The target is a mean nearest-neighbour distance of 2.0712 Å, with a tolerance of 0.0100 Å. There are 13 crystals of space group R-3 to choose from. Each mean nearest-neighbour distance comes from a SevenNet-l3i5 calculation in SevenNet. Below is the mean atomic mass of each candidate, known before the search.

```json
[
  {"candidate": "Rb2LiOs2O6", "mean atomic mass (u)": 59.5},
  {"candidate": "LiBiO3", "mean atomic mass (u)": 52.8},
  {"candidate": "Lu4Ti3O12", "mean atomic mass (u)": 54.5},
  {"candidate": "ScAlIn2O6", "mean atomic mass (u)": 39.8},
  {"candidate": "La2TiPbO6", "mean atomic mass (u)": 62.9},
  {"candidate": "Ca3WO6", "mean atomic mass (u)": 40.0},
  {"candidate": "NbCu2BiO6", "mean atomic mass (u)": 52.5},
  {"candidate": "W3SeO12", "mean atomic mass (u)": 51.4},
  {"candidate": "In2CdSiO6", "mean atomic mass (u)": 46.6},
  {"candidate": "MgHfO3", "mean atomic mass (u)": 50.2},
  {"candidate": "LiAsO3", "mean atomic mass (u)": 26.0},
  {"candidate": "LiSbO3", "mean atomic mass (u)": 35.3},
  {"candidate": "SiGe3O8", "mean atomic mass (u)": 31.2}
]
```

For crystals of space group R-3, earlier data link mean atomic mass and mean nearest-neighbour distance. A higher mean atomic mass mostly comes with a larger mean nearest-neighbour distance. The search follows this link.

1. The first candidate is LiSbO3. Its mean nearest-neighbour distance comes out as 2.0246 Å.
2. The last result is too low. A higher mean atomic mass should help, so Ca3WO6 (40.0 u) is calculated. It gives 2.0670 Å.

This crystal is the one that was searched for.